Goal: among 11 crystals that contain tellurium, one with a transverse speed of sound of 2.111 km/s, within 0.040 km/s. I run PBEsol in VASP 6.6.1 on the candidates one after the other.

Earlier calculations give the following mean nearest-neighbour distances for the candidates:

```
candidate            mean nearest-neighbour distance (Å)
Ga2TeS2 (I4_1md)                                    2.34
Li5GaTeN2 (P4/mmm)                                  2.10
KHgTe (C2/m)                                        3.04
Sn4Pb2Te3Se3 (P2/m)                                 3.04
Bi2TeO2 (I4/mmm)                                    2.55
Mg2AlCuTe4 (I-42m)                                  2.64
BeCd2Te2S (I-4m2)                                   2.51
Mg2TeSe (Cm)                                        2.63
Be4Te3O (P-43m)                                     2.03
ZnCdTe2 (I-42d)                                     2.68
MgZnTe2 (P-4m2)                                     2.68
```

Previous results for crystals that contain tellurium link a larger mean nearest-neighbour distance with a lower transverse speed of sound in most cases, and I choose the next candidate with that in mind. First run: BeCd2Te2S, with a transverse speed of sound of 1.976 km/s. Too low. I moved to Ga2TeS2, whose mean nearest-neighbour distance is smaller (2.34 Å), and got 2.133 km/s. Good enough: this crystal meets the target, and it took two runs.